### The band gap of crystals that contain gallium and the search for a target value

To find the crystal among 11 crystals that contain gallium whose band gap is 1.47 eV, within 0.06 eV, the candidates were calculated one by one with the unnamed plane-wave code at the PBE0 level. Before these calculations, the structures of the crystals had been relaxed with a different method, PBE+D3(BJ). Since the mean atomic mass is already available for every candidate, it is given in the following table.

```
candidate       structure  mean atomic mass (u)
Ga3InTeSeS2          P3m1                 74.33
Ga4TeSeS2            P3m1                 68.70
Ga3In5Te2Se2S4       P3m1                 82.79
Al2GaIn9Te3Se9       P31m                 93.78
GaInSeS               R3m                 73.89
GaSe                P-6m2                 74.35
GaTe                P-6m2                 98.66
GaS                 P-6m2                 50.89
GaIn3TeSe3           P3m1                 97.34
GaB3P2N2             Imm2                 24.01
AlGa2In9Te3Se9       P31m                 95.56
```

For crystals that contain gallium, earlier results indicate that a higher mean atomic mass usually goes together with a smaller band gap. This helped in deciding which candidate to try. The first calculation was done for Ga3InTeSeS2, and the result is 1.94 eV. Since the result is too high, I chose a crystal with a higher mean atomic mass next, namely Al2GaIn9Te3Se9 (93.78 u), and it gives 1.90 eV. Because the last result is too high, GaTe was taken next, as its mean atomic mass of 98.66 u is higher, and the calculation gives 1.46 eV. This is close enough to the target of 1.47 eV, so this crystal is the one that was sought, found after three runs.